A series of PBEsol calculations in the unnamed plane-wave code was undertaken to establish the share of Te replaced by As at which the lattice parameter c of MgCu2GeTe4 (I-42m) lies within 0.0100 Å of 11.7954 Å. The available settings are limited to 0, 5, 12.5 and 25 %, and calculations at intermediate values are not possible.

The initial run was made at 25 % and produced 11.5738 Å. The starting setting was the most extreme one available. Its value fell short of the target. Settings on the far side do not exist, so the search moved the other way. With 12.5 %, the value is 11.6914 Å. A straight line through the last two runs reaches the target at about 1.4 %. The nearest available setting is 0 %, which gave 11.8414 Å. A linear estimate from the last two results places the target at about 3.8 %. The run was made at 5 %, the closest setting available, and yielded 11.7909 Å. This value agrees with the target of 11.7954 Å within the tolerance, and the search ends here.